We calculate the density of 15 crystals of space group P6/mmm that contain oxygen one after another, with PBE in VASP 6.6.1, until one lands within 0.100 g/cm³ of 5.271 g/cm³. The table gives the known mean atomic mass of each candidate.

```
candidate,mean atomic mass (u)
Li2AlO,14.2
Li2TiO2,18.7
PrScO,67.3
Ti3O4,29.7
Be2CdO3,29.7
Al4O,24.8
Mg2Ti2O3,27.5
MgSn2O3,51.6
BeCd2O,62.5
Ga2SnO3,51.0
TaSiO4,45.5
Zn2SnO3,49.6
ZnGa2O2,47.4
Zn3SnO3,51.8
NdGaO2,61.5
```

For crystals of space group P6/mmm that contain oxygen, earlier results link a higher mean atomic mass to a higher density in most cases. The search uses this to pick candidates.

The search begins with Zn2SnO3, whose density is 3.672 g/cm³.

The result falls short of the target. We move to a higher mean atomic mass and pick PrScO (67.3 u), which gives 5.556 g/cm³.

The last two results, joined by a straight line, call for a mean atomic mass near 64.6 u. Among the candidates left, BeCd2O at 62.5 u comes nearest and gives 5.310 g/cm³.

This crystal meets the target of 5.271 g/cm³. The search ends after three runs.